### Searching among crystals that contain gallium for a given volume per atom

Here the question is which crystal among 16 crystals that contain gallium reaches a volume per atom of 13.124 Å³, within 0.700 Å³. We calculate the volume per atom candidate by candidate with rev-vdW-DF2 in VASP. For each candidate we already know the mean atomic mass, as listed below.

| candidate | structure | mean atomic mass (u) |
|---|---|---|
| GaIn7TeSe7 | P3m1 | 97.1 |
| GaBAs2 | Aem2 | 57.6 |
| Ga2AsBr | P-6m2 | 73.6 |
| GaInGe2Te5 | P3m1 | 107.5 |
| GaGe2SbTe5 | P3m1 | 108.3 |
| ScGaGe2S5 | P3m1 | 46.7 |
| GaCuO2 | P4mm | 41.3 |
| GaB7Sb4N4 | Pmm2 | 43.0 |
| Al3GaB2N6 | Cm | 21.4 |
| Ga2TeSe | P6_3mc | 86.5 |
| GaSe | C2/m | 74.3 |
| Ga3Sb2N | Immm | 77.8 |
| GaBSbAs | R3m | 69.3 |
| Ga2PCl | P3m1 | 51.5 |
| GaPN2 | P-62m | 32.2 |
| Ga5BN6 | P-62m | 37.0 |

For crystals that contain gallium, earlier results suggest that a higher mean atomic mass mostly goes with a larger volume per atom. This trend helps us decide which candidate to try next. Our first choice is Ga3Sb2N. Its volume per atom is 20.059 Å³. Too high. A crystal with a lower mean atomic mass should bring us closer, so we try Ga2PCl with 51.5 u, which gives 26.897 Å³. Against our expectation, the result for Ga2PCl moved away from the target, a reminder that the mean atomic mass is only a rough guide. The search continues. Because the value is above the target, we look for a lower mean atomic mass and take Al3GaB2N6 (21.4 u). Its result is 11.177 Å³. A straight line through the last two results puts the target at a mean atomic mass of about 25.1 u. Of the candidates left, GaPN2 is closest, at 32.2 u. It gives 12.086 Å³. From the last two results, a linear estimate gives a mean atomic mass of roughly 44.5 u. Among the candidates left, GaB7Sb4N4 is nearest with 43.0 u. The result is 16.796 Å³. A straight line through the last two results puts the target at a mean atomic mass of about 34.6 u. Nearest remaining: Ga5BN6 (37.0 u), which gives 12.831 Å³. This matches the target of 13.124 Å³, so the search stops after six runs.